The question is which of 13 crystals of three elements has a band gap of 3.0 eV, within 0.2 eV. I calculated candidates one at a time using r2SCAN+rVV10 in VASP 6.6.1. Structure relaxation was done earlier with PBE, and I kept those structures here.

For each candidate the mean atomic mass is already known and given here.

| candidate | structure | mean atomic mass (u) |
|---|---|---|
| LiNbO3 | R-3c | 30 |
| ScIn2N3 | Cc | 53 |
| ZrHfO4 | I4_1/a | 56 |
| KSbS2 | C2/c | 56 |
| ZnCO3 | R-3c | 25 |
| GaB5P6 | Cm | 26 |
| SrZrO3 | Amm2 | 45 |
| TiCoSi | P-62m | 45 |
| NiPtSi2 | Pmc2_1 | 77 |
| MgZnO2 | R-3m | 30 |
| ZrGe3O8 | Amm2 | 36 |
| Sn2SeS | P4/mmm | 87 |
| VRuSi | P-62m | 60 |

Earlier results for crystals of three elements show that those with a higher mean atomic mass mostly have a smaller band gap. I used this to guide the choice.

For ScIn2N3, the first one I calculated, the band gap is 1.5 eV. Since the result is below the target, I picked LiNbO3, with a lower mean atomic mass of 30 u. Its result is 2.9 eV. This is the crystal I was looking for, so the search ends here.